Finding the biaxial strain in the (10-10) plane that gives Mg6ZnO7 (R-3m) its desired density

The aim here is to find the biaxial strain in the (10-10) plane at which Mg6ZnO7 (R-3m) attains a density of 4.227 g/cm³, to within 0.007 g/cm³. The answer comes from calculations with PBEsol, run in VASP. Within this study, a crystal can be computed at -2.25, -1.5, -0.75 and 0 % only.

At -1.5 %, the starting point, the calculation returns 4.175 g/cm³.
It is well established that stretching a crystal usually lowers its density. As the current result was too low, the setting -2.25 % was the sensible next choice, and it returned 4.222 g/cm³.
That is close enough to the target of 4.227 g/cm³, so the search stops after two runs.